Which of 12 crystals of space group Pm has a minimum optical phonon frequency of 87.2 cm⁻¹, within 4.0 cm⁻¹? The minimum optical phonon frequency is calculated with PBEsol in Quantum ESPRESSO 7.5, one candidate at a time. The mean atomic mass is already known for every candidate, as listed below.

| candidate | mean atomic mass (u) |
|---|---|
| CsRbGe2Br6 | 84 |
| MgZnO2 | 30 |
| Mg2ZnCdSe4 | 68 |
| MgZn3O4 | 36 |
| Al2Ga2AsP3 | 45 |
| TaSbO5 | 55 |
| Ga2Sb2As3P | 80 |
| Zn3CdSeS3 | 60 |
| Hf5GeN8 | 77 |
| MgBe3O4 | 14 |
| Al4PN3 | 23 |
| Al3InN4 | 31 |

We can be guided by a trend seen before in crystals of space group Pm: those with a higher mean atomic mass mostly have a lower minimum optical phonon frequency. For the first candidate, Al3InN4, we obtain a minimum optical phonon frequency of 130.6 cm⁻¹. Since the value is too high, we look for a higher mean atomic mass. TaSbO5, at 55 u, gives 66.6 cm⁻¹. The linear estimate from the last two results is a mean atomic mass of about 47 u. We take Al2Ga2AsP3, whose mean atomic mass of 45 u is nearest, and obtain 69.6 cm⁻¹. Too low. We therefore choose MgZn3O4, whose mean atomic mass is lower (36 u), and find 89.1 cm⁻¹. This is the crystal we were looking for, so the search ends after four runs.